## Which of the crystals that contain cobalt meets a set maximum zone-centre phonon frequency without LO shift

The aim was to find which of 14 crystals that contain cobalt had a maximum zone-centre phonon frequency without LO shift of 239.85 cm⁻¹, within 10.00 cm⁻¹. The maximum zone-centre phonon frequency without LO shift was calculated for one candidate at a time with PET-OMat-S in UPET. Values of mean nearest-neighbour distance for all candidates were available from earlier calculations and are tabulated below.

\begin{tabular}{lrr}
\hline
candidate & structure & mean nearest-neighbour distance (Å) \\
\hline
Co3Ni2IrRu2 & Pmmm & 2.54 \\
CoPt7Si8 & Pm & 2.39 \\
Co4NiSi10 & R-3m & 2.31 \\
Sc2FeCoO6 & R3 & 1.99 \\
Li2FeCoO4 & C2/m & 1.99 \\
ZrCo6Pt4Si2 & P-6m2 & 2.52 \\
MnCo2RuSi2 & P-3m1 & 2.42 \\
Co3PdSi8 & Pmmm & 2.33 \\
YCoIrSi2 & I-4m2 & 2.50 \\
CoCu2 & P-3m1 & 2.51 \\
Al2Co2Cu & R-3m & 2.46 \\
TaCoIrRu & Pmmm & 2.69 \\
Fe4Co2NiPt & Amm2 & 2.48 \\
Co3Pt2Si10 & R-3m & 2.34 \\
\hline
\end{tabular}

Earlier results for crystals that contain cobalt showed that those with a larger mean nearest-neighbour distance mostly had a lower maximum zone-centre phonon frequency without LO shift. This trend guided the choice of candidates.

The first calculation, for Co3Pt2Si10, returned 389.34 cm⁻¹. Above target, so the search moved to a larger mean nearest-neighbour distance: ZrCo6Pt4Si2 (2.52 Å) gave 317.28 cm⁻¹. Since the value exceeded the target, TaCoIrRu was chosen for its larger mean nearest-neighbour distance of 2.69 Å. Its result was 204.25 cm⁻¹. Below target, so the search moved to a smaller mean nearest-neighbour distance: Co3Ni2IrRu2 (2.54 Å) gave 245.49 cm⁻¹. The match was found here, after four runs.